Calculations at the PET-OMAD-S level in UPET were used to locate the share of Ca replaced by Cd at which CaF2 (fluorite) attains a transverse speed of sound of 2.6 km/s, to within 0.1 km/s. Runs can be carried out only at 0, 25, 50, 75 and 100 %, with no intermediate settings.

We began at 0 %, which yields 3.7 km/s.
With the first run placed at one end of the range of settings and its result too high, all remaining candidates lie on a single side. Among them, 25 % comes next, and it gives 3.1 km/s.
From a straight line through the last two points, the target should lie at roughly 46 %. The run at 50 %, the nearest setting available, yields 2.7 km/s.
The value is within the tolerance, which ends the search.